The aim is to find the biaxial strain in the (001) plane at which the in-plane stress of Si4GeSnC4 (Imm2) reaches -6.5 GPa, within 0.6 GPa. This is determined by calculations with PBE in VASP 6.6.1. Calculations can be carried out only at the following settings: -2, -1, +1 and +2 %.

The search begins at +2 %, where the result is 5.5 GPa. At this stage the result was too high. It is known that more stretching needs more tensile stress. Accordingly, the search moved to +1 %, where the calculated value was 2.8 GPa.

Drawing a straight line through the two latest results gives about -2.4 % for the target. The run is made at -2 %, the nearest available setting, and yields -6.2 GPa. As this is within the tolerance of the target value, no further runs were made. The search required three runs.